# Searching crystals that contain oxygen for a target band gap

Among 10 crystals that contain oxygen, we searched for one with a band gap of 2.1 eV, within 0.2 eV, calculating the band gap with HSE06 in VASP 6.6.1 for one candidate at a time. Prior to these calculations, the structures were relaxed with r2SCAN.

The mean atomic mass, already known for every candidate, is listed in the following table.

| candidate | mean atomic mass (u) |
|---|---|
| TaNbO5 (Cmcm) | 50.6 |
| AlO (I4/mmm) | 21.5 |
| SnSiO4 (P-3m1) | 35.1 |
| PbZrO3 (cubic perovskite) | 69.3 |
| TaFePb2O6 (Pmm2) | 74.7 |
| NaZr2BiO6 (R3) | 51.0 |
| HgO (R3m) | 108.3 |
| W3SeO12 (R-3) | 51.4 |
| YScNb2O8 (P2) | 37.3 |
| MoPb3O8 (Immm) | 70.5 |

Previous results on crystals that contain oxygen showed the mean atomic mass and the band gap mostly moving in opposite directions, those with a higher mean atomic mass having a smaller band gap. This guided the search. First, 5.2 eV was obtained for YScNb2O8. This result was too high, so a crystal with a higher mean atomic mass was taken next: TaFePb2O6, with 74.7 u, gave 2.1 eV. The search among crystals ended here, as this candidate matched the target within the tolerance.